# Searching crystals of space group P-3m1 for a wanted minimum direct gap

Using SIESTA with LDA+U, candidates from 9 crystals of space group P-3m1 are calculated one by one until the minimum direct gap matches 1.38 eV within 0.06 eV.

Earlier calculations give the volume per atom of each candidate, listed in the table below.

| candidate | volume per atom (Å³) |
|---|---|
| ScInCu2O4 | 12.8 |
| AlInCu2S4 | 20.1 |
| AlInCu2O4 | 11.5 |
| Sr2NiPtO6 | 12.4 |
| ScAlCu2O4 | 10.9 |
| AlInCu2Se4 | 23.6 |
| Ca2NiPtO6 | 11.6 |
| AlGaCu2O4 | 10.1 |
| ScGaCu2O4 | 11.5 |

Earlier results for crystals of space group P-3m1 show that those with a larger volume per atom mostly have a smaller minimum direct gap, and this guides the choice. We start with ScGaCu2O4. Its minimum direct gap comes out as 2.20 eV. That is too high, so the next candidate should have a larger volume per atom: AlInCu2S4, with 20.1 Å³. It gives 1.37 eV. This crystal matches the target of 1.38 eV within the tolerance, so it is the one we were looking for.